Finding the biaxial strain in the (010) plane at which Ta3WS8 (Imm2) attains a target mean nearest-neighbour distance

At what biaxial strain in the (010) plane does the mean nearest-neighbour distance of Ta3WS8 (Imm2) come to 2.4318 Å, within 0.0020 Å? Calculations with LDA in SIESTA 5.4.2 provide the answer. I could run the calculations only at the following settings: -2.4, -1.2, 0, +1.2 and +2.4 %.

My first calculation was made at 0 % and gave 2.4233 Å.

It is known that stretching a crystal usually moves its atoms apart. Because the current value was too low, this pointed to +1.2 % as the next setting, and the run there gave 2.4313 Å. With this value inside the tolerance, I ended the search, having made two runs.